### Search for the strain along [1-100] under uniaxial stress that gives Cs3Sb2Br9 (P-3m1) the wanted volume per atom

Here the question is at what strain along [1-100] under uniaxial stress the volume per atom of Cs3Sb2Br9 (P-3m1) comes to 40.893 Å³ within 0.030 Å³, and it is answered by PBE calculations run in the unnamed code. Only the settings -1, 0, +1 and +2 % were accessible in the calculations.

The first run, at +2 %, gives 41.277 Å³. Because stretching a crystal usually gives it more volume, a result that is too high points to 0 % as the next setting. That run gives 40.894 Å³. The result meets the target of 40.893 Å³ within the tolerance, which ends the search.